Looking through crystals of space group Fm-3m that contain bromine for a set value of band gap

The question: which of 12 crystals of space group Fm-3m that contain bromine has a band gap of 2.23 eV, within 0.10 eV? We calculate the band gap with r2SCAN in VASP 6.6.1, one candidate at a time.

From earlier calculations we already know the volume per atom of each candidate:

```
candidate   volume per atom (Å³)
Cs2SnBr6                   36.74
Cs3SbBr6                   46.70
Cs2SeBr6                   35.72
K2PtBr6                    30.97
HfTiBr6                    36.10
CsTlBr3                    39.95
Rb2CuPbBr6                 32.86
Cs2TeBr6                   37.59
Ag2SnBr6                   29.92
K2PbBrF6                   22.50
Rb2TeBr6                   35.61
Cs2NaYBr6                  36.36
```

Earlier results for crystals of space group Fm-3m that contain bromine show that those with a larger volume per atom mostly have a larger band gap. We use this to guide the choice.

First up is Cs2SeBr6, with a band gap of 2.10 eV. Since the result is below the target, we pick HfTiBr6, with a larger volume per atom of 36.10 Å³. Result: 0.00 eV. HfTiBr6 does not follow the rule of thumb, as its result lies further from the target. So the volume per atom alone does not settle it, and we continue. Since the result is below the target, we pick Cs3SbBr6, with a larger volume per atom of 46.70 Å³. Result: 3.17 eV. The value is too high. Going to a smaller volume per atom, the next candidate is Cs2TeBr6 at 37.59 Å³, giving 2.25 eV. That is within the tolerance, so the search is over.